Calculations with PBE, run in VASP, were set up to find the pressure at which the mean nearest-neighbour distance of Cs2AuPtO6 (Fm-3m) reached 2.192 Å, give or take 0.004 Å. Only a fixed set of settings was available for the simulations: 0, 5, 10, 15 and 20 GPa.

The first run, at 0 GPa, gave 2.213 Å. With the current value too high, the search drew on a basic fact: pressure usually brings the atoms closer together. Following it, the next run was made at 10 GPa and gave 2.171 Å. A straight line through the last two runs reached the target at about 5.0 GPa. The nearest available setting was 5 GPa, which gave 2.191 Å. This matched 2.192 Å closely enough, and the search was complete.